## Selecting from films with (100) faces that contain phosphorus by ionisation energy

To find a crystal among 12 films with (100) faces that contain phosphorus with an ionisation energy of 4.97 eV, within 0.07 eV, the candidates were calculated one by one with PBEsol, using Quantum ESPRESSO 7.5. Values of the band gap for all candidates came from earlier calculations and are shown below.

```
candidate,crystal structure,film,band gap (eV)
In2PN(100),Pmn2_1,3.8 Å,1.528
In5SbP4(100),I-4m2,8.5 Å,0.716
Al2GaP2N(100),Imm2,5.4 Å,0.213
Ga2InAs2P(100),Imm2,4.0 Å,1.416
Ga5Sb3AsP(100),–,"8 Å, P at the surface",0.765
Al5Sb2P3(100),I-4m2,8.1 Å,0.553
Ga5As3P2(100),Imm2,5.9 Å,0.202
AlPS4(100),I-4,11.1 Å,1.880
AlGa2AsP2(100),I-4m2,5.9 Å,0.199
Ga5SbAs2P2(100),I-4m2,4.0 Å,0.750
Al2Ga2P3Cl3(100),C2,15.4 Å,1.199
AlPO4(100),I-4,7.6 Å,3.742
```

For films with (100) faces that contain phosphorus, a larger band gap had mostly coincided with a higher ionisation energy in earlier results, so candidates were selected with this in mind. For the first candidate, In2PN(100), the calculation gave an ionisation energy of 5.47 eV. To bring the value down, the search moved to a smaller band gap: Al2Ga2P3Cl3(100), with 1.199 eV, gave 5.59 eV. With Al2Ga2P3Cl3(100), the value moved further from the target, against expectation. This indicated that other factors besides the band gap played a part, and the search continued. To bring the value down, the search moved to a smaller band gap: Al5Sb2P3(100), with 0.553 eV, gave 4.93 eV. It was thus the crystal the search had aimed at, and no further candidates were examined.